The aim is a crystal among 14 crystals that contain bismuth whose formation energy is -0.813 eV/atom, within 0.050 eV/atom. The formation energy is obtained with PBE+U in VASP for one candidate after another.

The mean atomic mass is already known for each candidate:

```
candidate	mean atomic mass (u)
MnBi2O6 (P4_2/mnm)	63
SrNi2Bi2O7 (C2)	61
YMn2BiO7 (Imma)	47
LiEuBi (Pnma)	123
Mn3FeBi4O12 (R3)	62
Mn2Bi3O7 (Cmc2_1)	71
Li2Cr3BiO8 (R-3m)	36
ScMn3Bi4O12 (C2)	62
YMn2BiO6 (R3)	50
KVBiO4 (R-3)	52
Ca5V2BiO10 (P1)	37
EuNb2Bi2O9 (Cmc2_1)	64
Fe2NiBi3O9 (C2/m)	63
V3BiO4F6 (I4/mmm)	39
```

Earlier results for crystals that contain bismuth show that those with a higher mean atomic mass mostly have a higher formation energy. This trend guided the choice of candidates.

First, Li2Cr3BiO8 is calculated: -2.148 eV/atom.

With the value too low, the next candidate is Mn2Bi3O7, with a higher mean atomic mass (71 u). It yields -1.724 eV/atom.

The result falls short of the target. LiEuBi, whose mean atomic mass is higher at 123 u, follows and gives -0.828 eV/atom.

This is the crystal sought. The search took three runs.